Here the question is which of 10 crystals that contain calcium reaches a Young's modulus of 71 GPa within 2 GPa, answered by calculating one candidate at a time with PET-MAD-S 1.6+D3(BJ) in UPET 0.3.1.

Listed below is the volume per atom for each candidate, as known from earlier calculations.

| candidate | structure | volume per atom (Å³) |
|---|---|---|
| Ca2ZrHfS6 | R3 | 23.29 |
| Ca4CBr4 | I4/mmm | 24.34 |
| RbCaF3 | cubic perovskite | 17.39 |
| CaMgCl4 | C2/m | 24.69 |
| SrCaSbI | P4/mmm | 35.13 |
| K2Ca2BrCl5 | Cmmm | 31.22 |
| Sr2CaF6 | P-3m1 | 15.17 |
| CaPb3I8 | P-3m1 | 41.94 |
| Ca2H2BrCl | P4mm | 17.86 |
| Ba3CaH8 | Pm-3m | 18.36 |

The choice of candidates was guided by earlier results for crystals that contain calcium, in which those with a larger volume per atom mostly show a lower Young's modulus.

1. First in line is K2Ca2BrCl5, yielding 19 GPa.
2. Since the value falls short, a candidate with a smaller volume per atom comes next. That is RbCaF3 (17.39 Å³), which gives 71 GPa.

This matches 71 GPa within the tolerance, and the search ends with this crystal.